### Fe (I4/mmm): finding the biaxial strain in the (001) plane that gives a target volume per atom

At which biaxial strain in the (001) plane does the volume per atom of Fe (I4/mmm) come to 10.800 Å³, within 0.020 Å³? We answered this with PBE calculations in Quantum ESPRESSO. Only -3, -2, -1 and 0 % are available as settings for the runs.

The first run, at −2 %, gives 10.663 Å³.

It is known that stretching a crystal usually gives it more volume. The result so far was too low, so the next setting was −1 %. This gave 10.800 Å³. The target was 10.800 Å³, and this result is within the tolerance. The search ended after two runs.